The question was which of these 13 crystals of space group Cmmm reaches a density of 9.68 g/cm³, give or take 0.40 g/cm³. I worked through them one by one with r2SCAN in VASP.

The table below gives the mean atomic mass of each candidate, known before the search.

```
candidate    mean atomic mass (u)
La3Al2FeO9                  44.70
LaNi2Pd3                    95.93
Al3Rh5                      74.44
Al3Pt2Ru                    95.36
MoPbS4                      71.90
TaNbO4                      56.31
VIr                        121.58
W3S7O2                      67.33
In3Ag                      113.08
SnBrCl                      78.02
FeW                        119.84
HfNi4AsP                    74.17
Al8Ni5Cu2Ir                 51.79
```

For crystals of space group Cmmm, previous results suggest that a higher mean atomic mass tends to mean a higher density, and I picked candidates accordingly.

The first candidate was FeW. Its density is 14.49 g/cm³.

The result exceeded the target, and a candidate with a lower mean atomic mass was chosen, SnBrCl at 78.02 u. This gave 3.80 g/cm³.

The last two points, on a straight line, suggest a mean atomic mass of about 101.02 u. Among those left, LaNi2Pd3 is nearest with 95.93 u. It came out at 9.49 g/cm³.

So this one fits, and I did not need to look further.